The target is a work function of 4.398 eV, within 0.040 eV. There are 10 films with (0001) faces that contain nickel to choose from. Candidates are calculated one by one, using LDA in VASP 6.6.1.

For each candidate, the mean nearest-neighbour distance has already been calculated. The values are collected below.

| candidate | crystal structure | film | mean nearest-neighbour distance (Å) |
|---|---|---|---|
| FeNi(0001) | – | 8 Å, Fe at the surface | 2.41 |
| In2Ni2Ge(0001) | – | 10 Å, Ge at the surface | 2.50 |
| Al3Ni2(0001) | P-3m1 | 14.8 Å | 2.39 |
| NiPd(0001) | – | 8 Å, Pd at the surface | 2.41 |
| NiCu(0001) | – | 8 Å, Cu at the surface | 2.42 |
| In3Ni2(0001) | – | 10 Å, In at the surface | 2.59 |
| Ni(0001) | hcp | 4.0 Å | 2.38 |
| Ni3Sn(0001) | P6_3/mmc | 4.2 Å | 2.45 |
| GaIn2Ni2(0001) | – | 10 Å, Ga at the surface | 2.49 |
| AlIn2Ni2(0001) | – | 10 Å, Al at the surface | 2.49 |

Earlier results for films with (0001) faces that contain nickel show a trend. Those with a larger mean nearest-neighbour distance mostly have a smaller work function. This guides the choice. First comes FeNi(0001). Its result is 5.653 eV. That is too high. So the next crystal should have a larger mean nearest-neighbour distance. The choice is In3Ni2(0001), with a mean nearest-neighbour distance of 2.59 Å. It gives 4.374 eV. This is the crystal we were looking for.